Which of 12 crystals of space group P3m1 has a maximum atomic spin moment of 1.129 μB, within 0.030 μB? We calculate the maximum atomic spin moment candidate by candidate with PBE+D3(BJ) in GPAW. We take the volume per atom of each candidate from earlier calculations and collect it in the table below.

```
candidate,volume per atom (Å³)
Nb3VTe4Se4,22.271
ReMo3SeS7,17.448
ZrHfVTe6,26.631
TiReW2S8,17.476
VPBr,18.813
ZrVSe3S,20.918
V2Mo2SeS7,17.230
HfVSe3S,21.055
VW2MoSe8,19.621
VSnS4,19.853
HfV4Se5S5,18.563
Re2Te3Se,23.043
```

Earlier results indicate that, among crystals of space group P3m1, the maximum atomic spin moment is mostly larger when the volume per atom is larger. We let this guide the search.

1. Candidate one is V2Mo2SeS7, which yields 0.725 μB.
2. To raise the result, we pick ZrVSe3S, whose volume per atom is larger at 20.918 Å³. The calculation gives 1.132 μB.

That is within the tolerance, so the search has found its crystal.